**MoP (WC type): steering its Fermi velocity with the biaxial strain in the (0001) plane**

Calculations with PBE in PySCF 2.15.1 are used to find the biaxial strain in the (0001) plane at which the Fermi velocity of MoP (WC type) comes to 5.779 ×10⁵ m/s, within 0.050 ×10⁵ m/s. The available runs cover -2, -1, 0, +1 and +2 % and nothing in between.

The search opens at 0 %, where the result is 6.043 ×10⁵ m/s. The result lies above the target, and one run cannot tell whether to raise or lower the setting. A second run at -1 % probes this and gives 6.302 ×10⁵ m/s. Treating the change between the last two runs as linear, we expect the target near +1.0 %. The run at +1 %, the nearest available, gives 5.760 ×10⁵ m/s. This result falls inside the tolerance, and the search stops here.

All of the runs discussed above are gathered here in the order they were performed.

| strain (%) | mean Fermi velocity (×10⁵ m/s) |
|---|---|
| 0 | 6.043 |
| -1 | 6.302 |
| 1 | 5.760 |